Finding the share of Cu replaced by Au that gives Al3Cu2 (R-3m) the wanted lattice parameter a

So here's the problem: for Al3Cu2 (R-3m), what share of Cu replaced by Au gives a lattice parameter a of 2.856 Å, to within 0.004 Å? We'll work it out with PBE calculations in VASP. We can only run the calculation at a fixed set of settings, namely 0, 7.14, 12.5 and 25 %.

At 0 %, the first calculation comes out at 2.834 Å.

So the opening run was at the edge of the range, and it gave too low a value. There is no room to go further out, which means every remaining candidate is on one side. We take 7.14 % next and get 2.853 Å. That is within the tolerance, so the search ends here, after two runs.